This entry determines the biaxial strain in the (001) plane at which Sr2SnO4 (I4/mmm) attains a minimum direct gap of 3.094 eV, within a tolerance of 0.007 eV. The calculations use PBEsol and were run in VASP. Only the settings -0.5, 0, +0.5 and +1 % are accessible to calculation.

Starting at 0 %, one obtains 3.187 eV.

As the result is too high and its dependence on the setting is not yet known, a second run is carried out at +1 %. The value obtained is 3.098 eV. The result is thus close enough to the target, and the search is complete after two runs.